# Search over biaxial strain in the (001) plane for a target density of Na2ZnBr4 (Pnma)

The question addressed is at which biaxial strain in the (001) plane the density of Na2ZnBr4 (Pnma) reaches 3.496 g/cm³, within 0.007 g/cm³. This is answered by PBEsol calculations in VASP 6.6.1. Runs are possible at -1.6, -0.8, 0, +0.8 and +1.6 % and at no other settings.

A first run was made at 0 %, giving 3.475 g/cm³. Because stretching a crystal usually lowers its density, a value that is too low indicates on which side the next setting should lie. The run is therefore made with -0.8 %. It gives 3.510 g/cm³. Neither -0.8 % nor 0 % gives a result within the tolerance, although the target of 3.496 g/cm³ lies between their results and no setting exists between them. The setting -0.8 % comes closest, with 3.510 g/cm³. A linear estimate puts the target at about -0.48 %.